**Which of the crystals of space group R3 has the wanted minimum direct gap**

Using PBEsol in the unnamed code, we calculate the minimum direct gap of 14 crystals of space group R3 one at a time until one lies within 0.1 eV of 3.0 eV.

Known values of the formation energy from earlier calculations are given for all candidates in the table below.

| candidate | formation energy (eV/atom) |
|---|---|
| NaZr2BiO6 | -2.65 |
| Mg2HfGeO6 | -2.67 |
| ScAl2BiO6 | -2.70 |
| ScGaO3 | -2.67 |
| Mg2SiSnO6 | -2.46 |
| Mg2GeSnS6 | -0.75 |
| La2MgHfO6 | -3.38 |
| AlGaIn2S6 | -0.70 |
| GaInO3 | -1.68 |
| YAlIn2O6 | -2.43 |
| AlIn3O6 | -1.95 |
| ScAlIn2O6 | -2.44 |
| Li2VBiO6 | -1.77 |
| ScAlGa2O6 | -2.61 |

Earlier results for crystals of space group R3 show that those with a higher formation energy mostly have a smaller minimum direct gap. This guides the choice of the next candidate. For ScAlGa2O6, the first candidate, the calculation gives 4.1 eV. Since the value is above the target, the next choice is AlIn3O6, whose formation energy is higher at -1.95 eV/atom. The result is 1.9 eV. A straight line through the last two results puts the target at a formation energy of about -2.28 eV/atom. Of those left, YAlIn2O6 comes nearest (-2.43 eV/atom), and it gives 2.7 eV. This is too low, so the next candidate has a lower formation energy: Mg2SiSnO6, with -2.46 eV/atom. It gives 3.6 eV. We need a lower value and therefore a higher formation energy. The next candidate, ScAlIn2O6 (-2.44 eV/atom), yields 3.0 eV. The result matches the target of 3.0 eV, so this is the crystal sought. The search ends after five runs.